The search covers 12 crystals of space group P4/mmm that contain oxygen. Sought: a density of 7.455 g/cm³ within 0.200 g/cm³, calculated with r2SCAN+rVV10 in the unnamed code, one candidate per run. Known in advance for all candidates: the mean atomic mass.

```
candidate   mean atomic mass (u)
SrZrAl2O6                   32.9
HfGe2SnO6                   53.8
Ba2TaBiO6                   76.1
HgPb3O4                    110.8
Sr2LiReO6                   46.4
Sr2ZrNbO6                   45.5
KLaSn2O6                    51.1
SrTi3O6                     32.7
BaSn2PbO6                   67.8
GaPb2SbO6                   70.2
Sr3Fe2CuO6                  44.5
Mg2ZnCdO4                   36.3
```

Among crystals of space group P4/mmm that contain oxygen, those with a higher mean atomic mass have mostly had a higher density in earlier results. The choice follows this trend.

For KLaSn2O6, calculated first, the result is 6.399 g/cm³.

Since the value is below the target, BaSn2PbO6 follows, with its higher mean atomic mass of 67.8 u. It gives 8.221 g/cm³.

From a linear estimate the target lies at a mean atomic mass of about 60.8 u. HfGe2SnO6, with 53.8 u, comes nearest of those left and gives 6.798 g/cm³.

Search ended without a match after three runs. From the results so far and the search rule, the wanted crystal should have a mean atomic mass between 53.8 u and 67.8 u, but no untried candidate falls in that range. Closest result: HfGe2SnO6, at 6.798 g/cm³.